At which strain along [100] under uniaxial stress does the volume per atom of SrLa2Cu2O6 (I4/mmm) come to 13.047 Å³, within 0.009 Å³? We answered this with PBEsol calculations in VASP. Only -3, -2, -1 and 0 % are available as settings for the runs.

At 0 %, the result is 13.104 Å³. It is known that stretching a crystal usually gives it more volume. The result so far was too high, so the next setting was -1 %. This gave 13.041 Å³. The target was 13.047 Å³, and this result is within the tolerance. The search ended after two runs. The exact value of 13.047 Å³ corresponds to about -0.90 %, interpolated between the runs.